Calculations with MACE-MPA-0 in MACE, performed for one candidate at a time, were used to find which of 13 crystals that contain platinum has a maximum zone-centre phonon frequency without LO shift of 197 cm⁻¹, within 20 cm⁻¹. Below, the candidates are listed together with their mean nearest-neighbour distance, taken from earlier calculations.

```
candidate	structure	mean nearest-neighbour distance (Å)
Al3Cu4AgPt2	Cm	2.51
Mn2Ni9Pt	P4/mmm	2.53
HgPt3O6	Cmmm	2.06
Co3Ni3CuPt	P-4m2	2.52
PtRuW6	P4/mmm	2.78
Co3Pt2Si10	C2/m	2.32
Ti2FePt3	R-3m	2.63
PtTe	P4_2/mmc	2.64
Cs3PtO2	P4_2/mnm	2.47
Al2CoPt	Heusler	2.57
Hf3Pt	Pm-3n	2.78
PtS	P4_2/mmc	2.34
Ni4Cu5Pt	P4/mmm	2.48
```

The choice of the next candidate was based on earlier results for crystals that contain platinum, in which a larger mean nearest-neighbour distance mostly accompanies a lower maximum zone-centre phonon frequency without LO shift.

Starting with Al3Cu4AgPt2, we obtain a maximum zone-centre phonon frequency without LO shift of 371 cm⁻¹. With the value above the target, we turned to PtRuW6, whose mean nearest-neighbour distance is larger at 2.78 Å, giving 120 cm⁻¹. Following the linear estimate of about 2.70 Å for the mean nearest-neighbour distance, the next candidate was PtTe (2.64 Å), which yields 193 cm⁻¹. No other candidates were needed, because this crystal meets the target of 197 cm⁻¹ within the tolerance.